## Adjusting the minimum optical phonon frequency of Sc2InN3 (Immm) by varying the pressure

At which pressure does the minimum optical phonon frequency of Sc2InN3 (Immm) reach 133.2 cm⁻¹, within 0.5 cm⁻¹? This is answered by calculations with PBE in VASP. We can perform runs at 0, 2, 4 and 6 GPa, but at no other settings.

The first run, at 4 GPa, gives 136.1 cm⁻¹.

A second run at 2 GPa is needed, as the value is too high and one point alone cannot show which way to go. It yields 133.0 cm⁻¹.

That is within the tolerance, and no further run is needed.